The aim is to find the shear strain between [001] and [010] that brings the mean nearest-neighbour distance of FeNiB2 (Pmn2_1) to 1.9343 Å, to within 0.0010 Å. Calculations use PET-MAD-S 1.6 in UPET 0.3.1. Only the settings 0, +2.25, +4.5 and +6.75 % are available for runs.

Starting at 0 %, the calculation yields 1.9402 Å.

Since the opening run used a limiting setting and its value was too high, only one side is left to try. Running +2.25 % next gives 1.9385 Å.

Drawing a straight line through the last two points puts the target near +7.8 %. We run the closest available setting, +6.75 %, and get 1.9248 Å.

Next, a linear estimate: about +3.6 %. The nearest available setting is +4.5 %, and it gives 1.9312 Å.

The search ends without a match. Between the neighbouring settings +2.25 % and +4.5 % the results bracket 1.9343 Å, but both miss the tolerance. +4.5 % comes closest at 1.9312 Å. Interpolating linearly, the target would be reached at about +3.5 %.